A search over the pressure for a chosen lattice parameter a of PbTiO3 (cubic perovskite)

This search aims to find the pressure at which PbTiO3 (cubic perovskite) attains a lattice parameter a of 3.9235 Å, to within 0.0040 Å, using PBE calculations in VASP 6.6.1. Because the runs could be performed only at 0, 3, 6 and 12 GPa, the search for the wanted value is restricted to these settings.

We begin at 0 GPa, which yields 3.9688 Å.

The value so far was too high. Because pressure usually shortens the lattice parameters, the next run used 6 GPa, which gave 3.9261 Å. The result falls within the tolerance, which ends the search after two runs.